# Search over the biaxial strain in the (0001) plane for a desired volume per atom of Hg3SO6 (P3_121)

This search looks for the biaxial strain in the (0001) plane that brings the volume per atom of Hg3SO6 (P3_121) to 14.925 Å³, with a tolerance of 0.020 Å³, using PET-OMat-S+D3(BJ) calculations run in UPET. We were able to run the calculations at -1.2, 0, +1.2 and +2.4 %, and at no other settings.

Starting at 0 %, we obtain 15.058 Å³. Because stretching a crystal usually gives it more volume, a result that is too high tells us which side of the range to try next. We therefore choose -1.2 % and obtain 14.914 Å³.

The result is close enough to the target of 14.925 Å³, and the search stops after two runs. An interpolation between the calculated points places the exact value of 14.925 Å³ near -1.11 %.